Task: find the strain along [11-20] under uniaxial stress at which Zr4Al3C6 (P6_3/mmc) has a volume per atom of 12.21 Å³ (tolerance 0.01 Å³). Calculations are run with PBEsol in VASP 6.6.1. No settings other than -1, 0, +1 and +2 % can be run.

A first run at 0 % gives 12.14 Å³. The value so far is too low. Since stretching a crystal usually gives it more volume, the next setting was taken on the side this indicates: +2 %, which gave 12.28 Å³. The linear estimate is about +1.0 %. Nearest setting: +1 %. Result: 12.21 Å³. This is within the tolerance, and the search ends.